## Finding the pressure that gives AlRu (CsCl type) a target mean nearest-neighbour distance

The task is to find the pressure at which the mean nearest-neighbour distance of AlRu (CsCl type) reaches 2.558 Å, within 0.002 Å. Each run is an MS2 calculation in VASP. Only the settings 0, 3, 6 and 12 GPa are supported for runs.

Starting at 0 GPa, the run returns 2.579 Å.

3 GPa is chosen next because the value is too high and pressure usually brings the atoms closer together. The calculation returns 2.568 Å.

The last two runs define a straight line that meets the target at about 5.7 GPa. The nearest possible setting, 6 GPa, yields 2.557 Å.

With this result inside the tolerance, the workflow finishes after three runs.